Screening crystals of four elements by maximum zone-centre phonon frequency without LO shift

Which of 17 crystals of four elements has a maximum zone-centre phonon frequency without LO shift of 525 cm⁻¹, within 20 cm⁻¹? Maximum zone-centre phonon frequency without LO shift is calculated one candidate at a time with MACE-MPA-0 in MACE.

From earlier calculations, the candidates have the following volumes per atom.

| candidate | structure | volume per atom (Å³) |
|---|---|---|
| MgZn2CdTe4 | Cm | 32.8 |
| ZnCu2SnO4 | I-4 | 13.2 |
| Ti3V2MoN6 | Pmm2 | 9.3 |
| Al2Ni2CuPt | P-4m2 | 15.6 |
| ZrNb5CN5 | P4mm | 11.4 |
| Al2CoNiRu | I4mm | 12.8 |
| LiInTl2Cl6 | P-3m1 | 28.7 |
| Zr5NbC3N3 | P3m1 | 12.4 |
| Mg2Zn3CdTe6 | P3m1 | 32.6 |
| ZrSi2GeO8 | I-4m2 | 10.5 |
| SrHfNi4Si4 | C2/m | 15.0 |
| Ba2HfRuO6 | Fm-3m | 14.1 |
| LiAgIBr | R3m | 26.5 |
| NaTi2PC | P4mm | 19.3 |
| HfVWC3 | P-3m1 | 10.6 |
| ZrHfCO | R3m | 12.5 |
| Mg2GaIn2Hg | Pm | 23.0 |

Earlier results for crystals of four elements show that those with a larger volume per atom mostly have a lower maximum zone-centre phonon frequency without LO shift. This guides the choice. First candidate: LiInTl2Cl6, maximum zone-centre phonon frequency without LO shift 294 cm⁻¹. The value lies below the target, and a candidate with a smaller volume per atom is taken: NaTi2PC (19.3 Å³), which gives 459 cm⁻¹. By a straight line through the last two points, the target lies near 15.5 Å³ in volume per atom. Al2Ni2CuPt (15.6 Å³) is nearest and gives 363 cm⁻¹. Against the rule of thumb, Al2Ni2CuPt lies further from the target. Volume per atom is not the whole story. Continuing. To bring the value up, the next candidate has a smaller volume per atom: Ti3V2MoN6 (9.3 Å³). It returns 507 cm⁻¹. That meets the target. The search ends with this crystal after four runs.